### Finding the share of V replaced by W at which Ti3V2Si3 (P6_3/mcm) reaches a given formation energy

For Ti3V2Si3 (P6_3/mcm), the share of V replaced by W was sought at which the formation energy equalled -0.767 eV/atom to within 0.009 eV/atom. The runs used PET-MAD-S 1.6 in UPET. Calculations could be carried out only at 0, 25, 50, 75 and 100 %.

At 0 %, the first run gave -0.808 eV/atom. The first run sat at one end of the range of settings and fell short of the target. With settings left on one side only, 50 % was chosen next. It gave -0.732 eV/atom.

From the last two runs, a linear estimate placed the target near 27 %. The nearest available setting, 25 %, gave -0.772 eV/atom. The tolerance was met at this point, and the search ended.